Strain along [11-20] under uniaxial stress required for a target minimum direct gap in GaInSeS (R3m)

For GaInSeS (R3m), the strain along [11-20] under uniaxial stress is varied until the minimum direct gap is within 0.1 eV of 0.6 eV. The runs use PBE+D3 in GPAW. The calculations use geometries relaxed earlier with r2SCAN+D3(BJ). Results can be obtained for -3, -1.5, 0, +1.5 and +3 %, and for no setting in between or beyond.

The search begins at 0 %, which gives 0.9 eV. The result lies above the target. With only one run the trend is unknown, so -1.5 % is tried next and gives 1.0 eV. A straight line through the last two runs reaches the target at about +4.5 %. The nearest available setting is +3 %, which gives 0.6 eV. The result lies close enough to the target of 0.6 eV, so no further run is needed.